**Finding the share of Sc replaced by Ga that gives ScN (zinc blende) the median optical transition energy we want**

For ScN (zinc blende), we look for the share of Sc replaced by Ga that brings the median optical transition energy to 7.84 eV, within 0.10 eV. Each run uses HSE06 in VASP. Here the calculations cover 0, 25, 62.5, 75 and 100 % and no other settings.

Our first try is at 75 %, and it comes out at 8.03 eV. We're above the target, but with a single run we can't tell which direction helps. So we run at 62.5 % and get 7.78 eV. This one lands close enough to 7.84 eV, inside the tolerance, and the search ends. Interpolating between our runs, exactly 7.84 eV lies at about 65.5 %.